The question is at which biaxial strain in the (110) plane the band gap of MgO2 (Pa-3) reaches 6.503 eV, within 0.005 eV. We answer it with HSE06@PBE calculations in GPAW 26.7.0. We used structures already relaxed with LDA and did not relax them again. The available runs are at -0.5, 0, +0.5 and +1 % only.

Starting from 0 %, we obtain 6.594 eV. This is above the target, and one run is not enough to know which way to move. At -0.5 % the result is 6.603 eV.

That made it worse. Going the other way, to +0.5 %, gives 6.549 eV. Drawing a line through the last two points puts the target near +1.35 %. We take +1 %, the closest option, and get 6.503 eV. This is close enough to 6.503 eV, within the tolerance. The search ends after four runs.